Among 11 crystals of three elements, we looked for a band gap of 7.95 eV, within 0.20 eV. The band gap was computed with HSE06@PBE in GPAW 26.7.0 for one candidate at a time. The crystal structures had been relaxed beforehand with r2SCAN. Below, the candidates are listed with their known mean atomic mass.

```
candidate         mean atomic mass (u)
ZnSn2O3 (C2/m)                      58
KBaI3 (R-3)                        111
Mg2As2O7 (C2/m)                     28
ZnSnN2 (Pna2_1)                     53
SiGeO4 (Imm2)                       27
Na2PtH6 (Fm-3m)                     27
Cs2PtCl6 (Fm-3m)                    75
CaSnF6 (Fm-3m)                      34
Li2SO4 (P2_1/c)                     16
Ga4P3F3 (Cm)                        43
NaSbO2 (C2/c)                       44
```

Among crystals of three elements, a higher mean atomic mass mostly goes with a smaller band gap, according to earlier results. This trend guided the search.

1. We began with ZnSnN2, which gives 1.33 eV.
2. The value is too low. The next candidate, Li2SO4, has a lower mean atomic mass of 16 u and gives 8.13 eV.

It is therefore the crystal we were looking for. The search took two runs.